Screening crystals of three elements by Young's modulus

Which of these 9 crystals of three elements reaches a Young's modulus of 64 GPa? A miss of up to 2 GPa is allowed. We compute the Young's modulus of one candidate after another, using LDA in CP2K 2026.2. The table shows the volume per atom for every candidate, taken from earlier calculations.

```
candidate,structure,volume per atom (Å³)
Si3Sn2C,P3m1,19.974
Ga2SeS,P-6m2,22.167
Cd2SeS,P4/mmm,20.713
Ga3Sb2P,Imm2,24.814
Si6GeSn5,Cm,26.655
GaIn2Sb3,P3m1,31.777
SiGe4Sn3,P-43m,25.393
In2SbAs,P-4m2,30.626
YScAs2,P4/mmm,21.272
```

We use a rule from earlier results for crystals of three elements. A larger volume per atom usually comes with a lower Young's modulus. This guides the choice. We begin with Cd2SeS. It gives 97 GPa. The result is above the target. We move to SiGe4Sn3, with a larger volume per atom of 25.393 Å³. Its result is 102 GPa. Against the rule of thumb, SiGe4Sn3 takes us further from the target. The volume per atom is clearly not the only factor. We keep going. A larger volume per atom should bring the value down. So we try In2SbAs, at 30.626 Å³. The result is 64 GPa. So this crystal is the one sought. We stop here.